Calculations with LDA in CP2K 2026.2 are used to find out at which biaxial strain in the (001) plane the in-plane stress of V3B4 (Immm) equals -12.22 GPa, to within 1.00 GPa. Calculations are possible at -1.6, -0.8, +0.8 and +1.6 %. Settings in between these values are not covered.

The first run, at +0.8 %, gives 5.63 GPa. The current result is too high. Since more stretching needs more tensile stress, the next setting is chosen on the side that corrects this, which is -1.6 %. It gives -12.44 GPa. This result is within the tolerance, so the search ends here. If the results are interpolated, the setting for exactly -12.22 GPa comes out at about -1.571 %.